Which of 13 crystals of three elements has a formation energy of −2.27 eV/atom, within 0.09 eV/atom? I calculated the formation energy for one candidate at a time, using PBEsol in the unnamed code.

Below is the mean nearest-neighbour distance of each candidate, taken from earlier calculations.

| candidate | structure | mean nearest-neighbour distance (Å) |
|---|---|---|
| Mn2Co3Ni3 | P-4m2 | 2.44 |
| LaScO3 | P-6m2 | 2.21 |
| Nb2SeC | Imm2 | 2.36 |
| Ti4CoIr7 | C2/m | 2.59 |
| VWO5 | Pmn2_1 | 1.79 |
| Th3YN4 | Pm-3m | 2.54 |
| HfTi4N5 | R-3m | 2.13 |
| TiIrO4 | Cmmm | 1.97 |
| ZrTiGe | I4/mmm | 2.62 |
| TiZnO3 | R-3 | 1.90 |
| NbAl6W | P4/mmm | 2.70 |
| Zn2Sn5O7 | C2/m | 2.10 |
| Mg3AsP | Cmme | 2.61 |

Earlier results for crystals of three elements show that those with a larger mean nearest-neighbour distance mostly have a higher formation energy. I used this to choose the candidates.

For Nb2SeC, the first candidate, the result is −0.48 eV/atom. Above the target. VWO5 has a smaller mean nearest-neighbour distance, 1.79 Å, and gives −2.24 eV/atom. So this crystal is the one that was wanted, and no further candidates need to be checked.